Which of 9 crystals of space group I-4m2 has an effective electron mass of 0.55 mₑ, within a tolerance of 0.03 mₑ? To answer this, the effective electron mass is computed for each candidate in turn with PBEsol in GPAW 26.7.0.

Previous calculations have established the minimum direct gap of each candidate, and these values are summarized in the table.

| candidate | minimum direct gap (eV) |
|---|---|
| KLiCdTe2 | 1.354 |
| Zn2HgS3 | 0.896 |
| BeCd2Te2S | 0.951 |
| RbScH4 | 2.117 |
| ZrHfC2O8 | 4.621 |
| Zn3TeS2 | 1.139 |
| AlGa2As3 | 0.808 |
| Zn3TeSe2 | 1.012 |
| MgZn2S3 | 2.384 |

For crystals of space group I-4m2, the minimum direct gap and the effective electron mass have been found to rise together in most cases, which informs the selection of the next candidate.

The search begins with Zn3TeSe2, for which the calculation gives 0.09 mₑ.

This result is too low, so a crystal with a larger minimum direct gap is taken next: MgZn2S3, whose minimum direct gap is 2.384 eV. It gives 0.19 mₑ.

The value lies below the target. The next candidate is therefore ZrHfC2O8, with a larger minimum direct gap of 4.621 eV, and its calculation yields 1.68 mₑ.

Taken together with the guiding rule, the results place the minimum direct gap of the desired crystal between 2.384 eV and 4.621 eV, in keeping with the target of 0.55 mₑ. No candidate yet to be examined has a minimum direct gap in this range, and the search therefore concluded without a result. Of the crystals computed, MgZn2S3 came closest, with 0.19 mₑ.